The search covers 10 crystals that contain tantalum. Its aim is a longitudinal speed of sound of 5.4 km/s, within 0.1 km/s. Each step is one calculation with HSE06 in the unnamed code.

Earlier calculations provide the volume per atom for all candidates. The table gives them.

\begin{tabular}{lrr}
\hline
candidate & structure & volume per atom (Å³) \\
\hline
TaNbIn2O8 & P2 & 12.040 \\
Ta4NiPt & I422 & 16.503 \\
TaCrN & P4/nmm & 10.890 \\
Ta6RhIr & Pm-3 & 16.907 \\
TaRuGe & P-6m2 & 15.126 \\
TaNbAl10Pt4 & Cmmm & 15.244 \\
Y2TaAs3O & Immm & 21.144 \\
TaV2N3 & R32 & 9.171 \\
HfTaAl4 & F-43m & 16.339 \\
TaNbAl6 & P4/nmm & 15.700 \\
\hline
\end{tabular}

This search draws on earlier results for crystals that contain tantalum. In those, the longitudinal speed of sound was mostly lower when the volume per atom was larger. The next candidate is chosen accordingly.

1. The calculation for TaCrN comes first. Its longitudinal speed of sound is 7.0 km/s.
2. The value is too high. The search moves to a larger volume per atom. For TaNbAl10Pt4, with 15.244 Å³, the result is 5.2 km/s.
3. The linear estimate from the last two results is a volume per atom of roughly 14.760 Å³. TaRuGe, with 15.126 Å³, is the closest of those left, and its result is 5.4 km/s.

This crystal is the one that was looked for.